## Finding a target maximum zone-centre phonon frequency without LO shift among crystals of three elements

You wanted to know which of the 12 crystals of three elements has a maximum zone-centre phonon frequency without LO shift of 682.22 cm⁻¹, within 20.00 cm⁻¹. Since the maximum zone-centre phonon frequency without LO shift has to be calculated for one candidate at a time, I ran them one after another with SevenNet-l3i5 in SevenNet 0.13.0.

From earlier calculations, the volume per atom of each candidate is already known, as the table below shows.

| candidate | volume per atom (Å³) |
|---|---|
| CoNiB2 (Pmn2_1) | 7.94 |
| La3SnO (Pm-3m) | 26.05 |
| Si5GeSn2 (P3m1) | 24.52 |
| MnCoB2 (Amm2) | 7.87 |
| WSiC2 (Pm) | 11.66 |
| Al5CuIr (Cm) | 15.08 |
| TaBiO4 (Cmmm) | 14.53 |
| HfTa2Ge6 (C222) | 16.89 |
| ScGaN2 (P4/mmm) | 10.85 |
| CuScO2 (R3m) | 12.97 |
| Ti2MoN3 (Immm) | 9.79 |
| Zn4Te3Se (P3m1) | 28.18 |

Among crystals of three elements, a larger volume per atom has mostly gone with a lower maximum zone-centre phonon frequency without LO shift in earlier results, which helped decide which candidate to try.

To begin with I took ScGaN2, which gave 512.84 cm⁻¹. The value fell short, so I went on to MnCoB2, whose volume per atom of 7.87 Å³ is smaller. It came out at 672.88 cm⁻¹. That makes this crystal the one being looked for, and the search stops here.